**Among crystals of two elements, one with the right density**

The search covers 8 crystals of two elements, looking for one with a density of 9.7 g/cm³, within 0.2 g/cm³. Each candidate is calculated separately with SevenNet-l3i5 in SevenNet. We already have the mean atomic mass of each crystal, as listed here.

```
candidate,mean atomic mass (u)
BeH2 (P3_121),3.7
VC (rock salt),31.5
FeNi (WC type),57.3
ZnCu3 (Cu3Au type),64.0
MnSe (NiAs type),67.0
GaMo3 (Pm-3n),89.4
Ta2H (C2/m),121.0
Zr2Ga (I4/mcm),84.1
```

Among crystals of two elements, a higher mean atomic mass has mostly gone with a higher density in earlier results, and the search uses this to pick candidates.

The search starts with ZnCu3, whose density turns out to be 8.6 g/cm³. The result is too low. Aiming higher, we pick a candidate with a higher mean atomic mass, namely MnSe with 67.0 u, and obtain 5.8 g/cm³. The value for MnSe moves the wrong way, showing that more than mean atomic mass matters. The search carries on. Since the result is too low, the search turns to GaMo3, whose mean atomic mass is higher at 89.4 u. Its result is 9.6 g/cm³. This crystal meets the target, and the search stops here.